Among 13 crystals that contain gallium, is there one whose lattice thermal conductivity at 300 K comes to 128.42 W/(m K), within 1.00 W/(m K)? The lattice thermal conductivity at 300 K of each candidate is worked out in turn, using r2SCAN in VASP. The table that follows sets out the transverse speed of sound for each candidate, taken from earlier calculations.

```
candidate,structure,transverse speed of sound (km/s)
GaAlAs2,P-4m2,3.2
GaAlAs2,R3m,3.2
GaIn2As2P,I-4m2,2.6
Al2GaSbAs2,P3m1,3.0
GaAlP2,R3m,4.1
GaAl3N4,P-43m,5.6
Ga4As3P,P-43m,3.1
AlGa2SbAs2,P3m1,2.9
AlGaIn2Sb4,P-4m2,2.3
GaB2SbAs2,P3m1,3.7
GaAlSb2,R3m,2.6
Ga4SbAs3,P-43m,2.8
GaAs,zinc blende,3.0
```

Looking at earlier results for crystals that contain gallium, a higher transverse speed of sound generally comes with a higher lattice thermal conductivity at 300 K. This trend, limited to crystals that contain gallium, shapes the search.

The search opens with GaIn2As2P, and the result is 25.16 W/(m K).

The result falls short, pointing to a crystal with a higher transverse speed of sound. We take GaAl3N4, at 5.6 km/s, and obtain 127.74 W/(m K).

That settles it: this is the crystal that meets the target of 128.42 W/(m K).